At which share of Se replaced by S does the transverse speed of sound of PbSe (rock salt) come to 2.017 km/s? The tolerance is 0.009 km/s. Runs are done with PBE in VASP. The available settings are 0, 25, 50, 75 and 100 %. No others can be run.

Run 1, at 0 %: 1.833 km/s. An extreme setting was used for the first run. The value it gave was too low. The search can only move one way from there. 25 % came next. It gave 1.868 km/s.

The change was in the right direction. A further step to 75 % gives 1.963 km/s. Right direction, too short a step. Next: 100 %. Result: 2.015 km/s. This is within the tolerance. The search ends here.